Finding the pressure that gives Ge2Pb5C3 (P3m1) a chosen lattice parameter a

For Ge2Pb5C3 (P3m1), I searched for the pressure that gives a lattice parameter a of 3.7335 Å within 0.0020 Å, using calculations with r2SCAN in VASP 6.6.1. Only 0, 0.5, 1 and 1.5 GPa could be used as settings in my runs.

The first calculation was at 0 GPa, and the result was 3.7712 Å.

Because pressure usually shortens the lattice parameters, and my value was too high, I tried 0.5 GPa next and obtained 3.7578 Å.

The straight line through the two most recent points meets the target at about 1.41 GPa, so I chose 1.5 GPa as the nearest possible setting. This gave 3.7323 Å.

Because this result is within the tolerance of the target, I did not need any further runs.